## The density of GaInP2 (R3m) as a function of biaxial strain in the (0001) plane

For GaInP2 (R3m), the task is to locate the biaxial strain in the (0001) plane that gives a density of 4.284 g/cm³, with a tolerance of 0.006 g/cm³. The runs are done with GFN1-xTB in tblite. It is worth keeping in mind that the runs are limited to a fixed set of settings, namely -0.75, 0, +0.75 and +1.5 %.

A first calculation at 0 % yields 4.243 g/cm³. As stretching a crystal usually lowers its density, and the present value is too low, the search moves towards −0.75 %. With this setting we obtain 4.287 g/cm³. This result is close enough to the target of 4.284 g/cm³, and the search stops after two runs.